## The pressure at which HfTi5Si6 (Pmmm) reaches the wanted volume per atom

In this part we want to find the pressure at which the volume per atom of HfTi5Si6 (Pmmm) reaches 14.37 Å³, within 0.09 Å³. To answer this we ran calculations with PET-MAD-S 1.6 in UPET. Only the settings 0, 5, 10 and 20 GPa were possible for the runs.

We started at 0 GPa and got 14.99 Å³. Since pressure lowers the volume per atom and our value was too high, it made sense to try 5 GPa next. That run gave 14.42 Å³. This meets the target of 14.37 Å³ within the tolerance, which ends the search.